Among crystals that contain lead, a crystal with a given minimum direct gap

Among 10 crystals that contain lead, the aim is to find one with a minimum direct gap of 2.81 eV, within 0.10 eV, by calculating the minimum direct gap with LDA in GPAW for one candidate after another. Structural relaxation preceded these calculations and was done with r2SCAN. Listed below is the mean atomic mass of every candidate, which is known in advance.

| candidate | mean atomic mass (u) |
|---|---|
| ZrTi2Pb3O9 (Cmmm) | 64 |
| MgPb2TeO6 (Fm-3m) | 66 |
| Pb2SeS (P4/nmm) | 131 |
| Pb4Te3Se (P4/mmm) | 161 |
| CsPbBr3 (cubic perovskite) | 116 |
| PbZrO3 (Pbam) | 69 |
| PbCl2 (Pnma) | 93 |
| Pb2SeS (Pmn2_1) | 131 |
| ZrAl2PbO6 (I-42m) | 45 |
| ZrTiPb2O6 (Pmm2) | 65 |

For crystals that contain lead, earlier results indicate that the minimum direct gap is mostly smaller where the mean atomic mass is higher. The search uses this as a guide.

For MgPb2TeO6, the first candidate, the result is 2.51 eV. Since the result is too low, the next candidate has a lower mean atomic mass. This is ZrTi2Pb3O9, at 64 u, and it gives 2.06 eV. The result for ZrTi2Pb3O9 went the wrong way, which shows that the mean atomic mass is not the only thing that counts. The search continues from here. With the result below the target, ZrAl2PbO6 is chosen for its lower mean atomic mass of 45 u. It gives 2.81 eV. Since this is within the tolerance of the target value, this crystal is the one that was looked for, found after three runs.